### Matching a target band gap within crystals that contain scandium

The task is to find, among 9 crystals that contain scandium, one with a band gap of 1.352 eV ± 0.060 eV. The candidates are calculated one after another with PBEsol+SOC in GPAW. Structural relaxation preceded the calculations and was done with PBEsol.

The mean atomic mass of each candidate is already known and listed below.

\begin{tabular}{lrr}
\hline
candidate & structure & mean atomic mass (u) \\
\hline
ScTaIn2As2 & F222 & 101 \\
ScGe & Cmcm & 59 \\
YSc2InN4 & I4/mmm & 44 \\
YSc & WC type & 67 \\
MgScSe2I & I-4m2 & 71 \\
ScNiSb & half-Heusler & 75 \\
ScBN2 & P3m1 & 21 \\
Sc2AlInN4 & I4/mmm & 36 \\
Ca2Mg2ScHfGe4 & Amm2 & 64 \\
\hline
\end{tabular}

For crystals that contain scandium, earlier results suggest that a higher mean atomic mass usually comes with a smaller band gap, so the choice follows that trend.

First, Ca2Mg2ScHfGe4 is calculated, with a band gap of 0.000 eV.

The result is below the target. The next candidate should have a lower mean atomic mass, and ScBN2 (mean atomic mass 21 u) gives 1.888 eV.

The last two points, taken on a straight line, give about 33 u as the mean atomic mass for the target. The nearest remaining crystal is Sc2AlInN4 (I4/mmm), at 36 u, and it yields 0.697 eV.

The search ends here without a result. According to the results so far and the rule that guided the search, the mean atomic mass of the wanted crystal should lie in the interval from 21 u to 36 u. No untried candidate has a mean atomic mass in that interval. The closest value, 1.888 eV, belongs to ScBN2.